Which of 11 crystals that contain silicon has a formation energy of -3.160 eV/atom, within a tolerance of 0.100 eV/atom? To answer this, the formation energy of individual candidates is calculated in turn with AM05 in SIESTA. The following table lists the volume per atom of the candidates, taken from earlier calculations.

| candidate | structure | volume per atom (Å³) |
|---|---|---|
| Nb3WSi2 | C2 | 15.5 |
| Si7Ge9 | Cm | 21.9 |
| SiGe | Imm2 | 21.7 |
| TiNi8Si6Ge | R3 | 11.6 |
| SiGe10Sn4C | Pm | 24.3 |
| ZrHfTiSiO8 | I-4 | 10.2 |
| TiSi3O8 | P3m1 | 19.0 |
| SiGe2Sn3N8 | Pm | 14.2 |
| Co3Ru2Si10 | R-3m | 13.4 |
| Cd4SiS6 | Cc | 23.0 |
| Ti3Mo3Si5 | Cm | 14.8 |

Among crystals that contain silicon, a larger volume per atom has generally been found to accompany a higher formation energy in earlier results. The selection of candidates is guided accordingly.

1. The calculation for ZrHfTiSiO8, taken first, gives -3.358 eV/atom.
2. This value is too low, so a crystal with a larger volume per atom is considered next: Co3Ru2Si10, whose volume per atom is 13.4 Å³. It gives -0.478 eV/atom.
3. A linear estimate from the last two results puts the target near a volume per atom of 10.4 Å³. The closest remaining candidate is TiNi8Si6Ge (11.6 Å³), which yields -0.539 eV/atom.

None of the untried candidates has a volume per atom between 10.2 Å³ and 11.6 Å³, which is the range that the results and the guiding rule indicate for the wanted crystal. The search is therefore closed without a result. The nearest value obtained was -3.358 eV/atom, for ZrHfTiSiO8.